Find, with PBE in SIESTA, the pressure that gives Ge2Pb5C3 (R3m) a mean nearest-neighbour distance of 2.499 Å within 0.001 Å. The available settings are 0, 1, 2 and 3 GPa, and no others.

A first run at 0 GPa yields 2.516 Å.

Pressure usually brings the atoms closer together. With the value too high, the search moves to 1 GPa, which gives 2.508 Å.

Drawing a straight line through the last two results gives roughly 2.1 GPa. The closest setting, 2 GPa, yields 2.499 Å.

This is within the tolerance of the target, so the search ends.